## The thickness of a film with (110) faces that gives CdO (zinc blende) a chosen minimum direct gap

The task is to find the thickness of a film with (110) faces that brings the minimum direct gap of CdO (zinc blende) to 0.984 eV, within 0.020 eV. Each run uses PBE in Quantum ESPRESSO 7.5. A separate method, PBEsol, supplies the relaxed crystal structures used here. Only the settings 3.6, 5.4, 7.2 and 9 Å are available for this search.

At 5.4 Å, the first calculation gives 0.775 eV. The result lies below the target. A second run at 3.6 Å shows the direction and gives 0.982 eV. This lies within the tolerance, so the search stops here.